Among 11 crystals that contain antimony, we are looking for one whose density of states near the Fermi level is 1.42 states/eV per atom, to within 0.02 states/eV per atom. Each candidate is calculated in turn with revTPSS in VASP.

From earlier calculations, we already know the volume per atom of each candidate. The table below lists these values.

| candidate | structure | volume per atom (Å³) |
|---|---|---|
| Ca2Li2SbAs | Pmm2 | 23.5 |
| In5Sb4P | R3m | 33.2 |
| MgPtSb | half-Heusler | 20.6 |
| NbCoSb | half-Heusler | 17.2 |
| PdSb | NiAs type | 20.1 |
| YSb | rock salt | 29.3 |
| SnSb | rock salt | 28.3 |
| GaIn2Sb3 | P3m1 | 33.0 |
| AlSb | R-3m | 22.0 |
| ZnAgSb | half-Heusler | 21.1 |
| CdAgSb | half-Heusler | 23.6 |

For crystals that contain antimony, earlier results point to an opposite trend: a larger volume per atom mostly means a lower density of states near the Fermi level. That trend guides our choice.

The search opens with GaIn2Sb3, whose calculated density of states near the Fermi level is 0.04 states/eV per atom. The result is below the target. We therefore move to a smaller volume per atom and try NbCoSb (17.2 Å³), which gives 1.43 states/eV per atom. This is the crystal that meets the target, found after two runs.